The question here is which biaxial strain in the (0001) plane gives SiSn (P6_3mc) a mean nearest-neighbour distance of 2.5838 Å, within 0.0020 Å, and we settled it with r2SCAN calculations in the unnamed plane-wave code. Calculations are available only at -1.5, -1, -0.5 and 0 %, so the answer is limited to these settings.

At -1 %, the starting point, the result is 2.5869 Å.

Given that stretching a crystal usually moves its atoms apart, a value that is too high points toward -1.5 %, and the run there gave 2.5786 Å.

Between the neighbouring settings -1.5 % and -1 % the result crosses the target of 2.5838 Å, but neither lies within the tolerance, so no available setting fits. Of the two, -1 % comes closest with 2.5869 Å, and a linear estimate puts the target at about -1.19 %.